# Search over biaxial strain in the (010) plane for a target mean nearest-neighbour distance in NiGe (Pnma)

The target is a mean nearest-neighbour distance of 2.3592 Å for NiGe (Pnma), with a tolerance of 0.0008 Å. We vary the biaxial strain in the (010) plane and compute each setting with PBE in Quantum ESPRESSO. We restrict the calculations to the settings -1, 0, +1 and +2 %, since the setup admits no others.

The first run, at -1 %, gives 2.3476 Å. So far the value is too low. We know that stretching a crystal usually moves its atoms apart. The next run therefore uses 0 % and returns 2.3529 Å. A straight line through the last two runs reaches the target at about +1.2 %. The nearest available setting is +1 %, and it gives 2.3592 Å. The target is met at +1 %, with 2.3592 Å. In total we use three runs.

We collect every run from the steps above in the following table, in the order of execution.

```
strain (%)  mean nearest-neighbour distance (Å)
-1                                       2.3476
0                                        2.3529
1                                        2.3592
```